# Adjustment of the strain along [010] under uniaxial stress to reach a chosen density for Ba4NbSbS8 (C2/m)

This workflow searches for the strain along [010] under uniaxial stress that brings the density of Ba4NbSbS8 (C2/m) to 4.265 g/cm³ (tolerance 0.006 g/cm³). Each run is a SevenNet-l3i5 calculation in SevenNet. The permitted settings are fixed at -2.4, -1.2, 0, +1.2 and +2.4 %, and no other values can be requested.

At 0 %, the initial run yields 4.238 g/cm³. Because stretching a crystal usually lowers its density and the current value is too low, the workflow selects -2.4 % as the next setting. It returns 4.297 g/cm³.

A linear estimate from the last two results puts the target at roughly -1.1 %, so the next run is at -1.2 %. It gives 4.268 g/cm³. This meets the target of 4.265 g/cm³ within the tolerance, which concludes the search.